The task was to find which of 15 crystals of space group P4/mmm had an elastic constant C13 of 111 GPa, within 8 GPa. The elastic constant C13 was calculated with PBEsol in VASP for one candidate at a time. Earlier calculations had given the formation energy for every candidate. The values were as follows.

| candidate | formation energy (eV/atom) |
|---|---|
| Co2IrMo | −0.124 |
| TiMoCN | −0.776 |
| Li5MoP2N | −0.504 |
| NiPtRu2 | 0.128 |
| Nb2Cu | 0.662 |
| NiIr | 0.047 |
| Ga2FePt | −0.356 |
| Sc5InN6 | −1.697 |
| NiCu2Ag | 0.128 |
| IrRu | −0.031 |
| LaSc2S4I | −1.810 |
| TaAlPt2 | −0.808 |
| Ti2AlW | −0.289 |
| RbCu4S3 | −0.454 |
| GaInN2 | 0.088 |

Earlier results for crystals of space group P4/mmm showed that those with a higher formation energy mostly had a higher elastic constant C13, and this guided the choice of candidates.

1. The calculation for the first candidate, Nb2Cu, gave 140 GPa.
2. Because the last result was too high, NiPtRu2, with a lower formation energy of 0.128 eV/atom, was calculated next and gave 240 GPa.
3. NiPtRu2 did not follow the rule of thumb, and its result ended further from the target. The formation energy therefore did not fully decide the outcome, and we carried on. With the result too high, we chose TaAlPt2, whose formation energy of −0.808 eV/atom was lower. Its calculation gave 222 GPa.
4. The result was above the target, and we moved to a lower formation energy with LaSc2S4I (−1.810 eV/atom), which gave 34 GPa.
5. Since the value was too low, the next candidate had a higher formation energy. This was Sc5InN6, with a formation energy of −1.697 eV/atom, and it gave 115 GPa.

This crystal met the requirement, and no further candidates were checked.